We now ask at which pressure the lattice parameter c of ZrH2 (I4/mmm) reaches 4.30 Å, to within 0.01 Å, and we answer this with calculations using r2SCAN in the unnamed plane-wave code. The only settings at which we can run the calculation are 0, 4, 8 and 16 GPa.

The search opens with a run at 0 GPa, which gives 4.42 Å. We know that pressure usually shortens the lattice parameters. With the current value too high, this points us toward 4 GPa, and the run there gives 4.36 Å. By a linear estimate from the last two runs, the target should lie at about 8.0 GPa. The run at 8 GPa, the nearest setting available, gives 4.30 Å. Since this is within the tolerance of the target, the search ends at this point.